## Screening crystals of space group Cm for a target band gap

One of 11 crystals of space group Cm is wanted whose band gap is 1.7 eV within 0.1 eV. The band gap comes from r2SCAN runs in the unnamed plane-wave code, one crystal per run. Previous calculations provide the formation energy for each candidate, shown in the table.

```
candidate    formation energy (eV/atom)
ZrCu                            -0.1501
MgHgS2                          -0.9413
Cd2PbTe2Se                      -0.5135
CaMg3Se4                        -1.5819
Al4CoPd4                        -0.6476
YInB2N4                         -0.5667
V2Mo2Si7Ge                      -0.3778
Ti2SnPb3O9                      -2.2158
Ta3Nb4VC5N3                     -0.6652
Ga2In2AsP3                      -0.4177
TaAgPt3                         -0.4507
```

The formation energy serves as a guide here, since earlier results for crystals of space group Cm show that a higher formation energy mostly comes with a smaller band gap. Starting with YInB2N4, the band gap comes out at 1.1 eV. Since that is too low, MgHgS2, with a lower formation energy of -0.9413 eV/atom, is next. Result: 1.5 eV. The value falls short of the target, so the next candidate has a lower formation energy. CaMg3Se4, at -1.5819 eV/atom, gives 3.2 eV. The search stops here. To reach the target of 1.7 eV, the crystal should have a formation energy between -1.5819 eV/atom and -0.9413 eV/atom. No untried candidate lies in this window. The nearest value came from MgHgS2: 1.5 eV.